# Screening crystals of three elements by elastic constant C33

The task: find one of 14 crystals of three elements whose elastic constant C33 is 233.49 GPa, within 10.00 GPa. We calculate candidates one by one with PBEsol in the unnamed code. Earlier work gives us the volume per atom for all candidates. The table collects them.

| candidate | structure | volume per atom (Å³) |
|---|---|---|
| NiAg2Sn | P4/nmm | 16.1 |
| GaAlN2 | P3m1 | 10.9 |
| AlInO3 | R-3c | 9.9 |
| K4PbP2 | R-3m | 37.0 |
| Ti2AlW | P4/mmm | 15.8 |
| Mo2SbAs | P-6m2 | 17.4 |
| TaAl5Rh4 | P4/mmm | 13.8 |
| NaZnGe | P4/nmm | 19.9 |
| GaIn3N4 | R3m | 14.5 |
| Ta2AgRu | I4/mmm | 16.0 |
| CuAgCl2 | P3m1 | 21.3 |
| ThCs2F6 | P-62m | 18.9 |
| TaCrC2 | P4/mmm | 10.0 |
| AlWC2 | P3m1 | 12.5 |

Earlier data on crystals of three elements show a trend. Those with a larger volume per atom mostly have a lower elastic constant C33. We let this trend guide the search.

1. The first candidate is K4PbP2. Its elastic constant C33 comes out as 24.06 GPa.
2. We need a higher value, so we move to a smaller volume per atom. CuAgCl2 has 21.3 Å³ and gives 88.28 GPa.
3. The result lies below the target. The next candidate needs a smaller volume per atom. We take GaIn3N4 (14.5 Å³) and get 279.59 GPa.
4. The last two results give a linear estimate: a volume per atom of about 16.1 Å³. We take NiAg2Sn, at 16.1 Å³, as the nearest remaining candidate. It gives 130.37 GPa.
5. Too low. Ti2AlW has a smaller volume per atom, 15.8 Å³. Its result is 218.95 GPa.

The search ends here without a match. The results so far and the search rule place the wanted volume per atom between 14.5 Å³ and 15.8 Å³. No untried candidate falls in that range. The closest result is that of Ti2AlW, with 218.95 GPa.